### Thickness of a film with (110) faces and the band gap of SnS2 (I-42d)

We search for the thickness of a film with (110) faces that brings the band gap of SnS2 (I-42d) to 1.95 eV within 0.01 eV, using r2SCAN in VASP. The setup permits calculations at 7.8, 9.7, 11.7 and 13.6 Å and at no other settings.

At 7.8 Å, the first run yields 2.03 eV. The search opens at the extreme end of the range, and the result there is too high. That leaves settings on one side only. We run 9.7 Å next and obtain 1.98 eV.

The step helps but does not reach the target. The next run, at 13.6 Å, gives 1.92 eV. The runs at 9.7 Å and 13.6 Å enclose the target. A run at 11.7 Å, between the two, yields 1.95 eV. The result lies within the tolerance, which ends the search after four runs.